Out of 13 crystals that contain magnesium, we want the one with a formation energy of -2.137 eV/atom, within 0.080 eV/atom. Candidates are calculated in turn with PBEsol, using VASP.

Earlier calculations provide the mean nearest-neighbour distance for every candidate, listed in the following table.

| candidate | mean nearest-neighbour distance (Å) |
|---|---|
| Mg2ZnCdO4 (P3m1) | 1.9928 |
| Mg5TeSe4 (I4/m) | 2.6827 |
| MgZnSn2O6 (Pm) | 2.0350 |
| MgGa6Fe6 (P6/mmm) | 2.4998 |
| Mg4Sb2O (I4/mmm) | 2.3844 |
| Mg3AsP (P3m1) | 2.6216 |
| MgCu3HgS5 (R3m) | 2.2758 |
| MgMoN2 (P3m1) | 2.1099 |
| MgSnO3 (Pca2_1) | 2.0442 |
| Mg2In2HgBi (Pm) | 3.0424 |
| Mg3ZnSi2O8 (P-3m1) | 1.7737 |
| Mg4AuRh3 (Im-3m) | 2.6973 |
| MgCd7Se2S6 (P3m1) | 2.5261 |

For crystals that contain magnesium, earlier results point to a pattern: when the mean nearest-neighbour distance is larger, the formation energy is mostly higher as well. We choose candidates with that in mind.

The first candidate is Mg2In2HgBi, and its formation energy comes out as -0.105 eV/atom. Too high. We move to a smaller mean nearest-neighbour distance and take MgSnO3, with 2.0442 Å, which gives -2.143 eV/atom. That matches the target -2.137 eV/atom within the tolerance, so this is the crystal we wanted.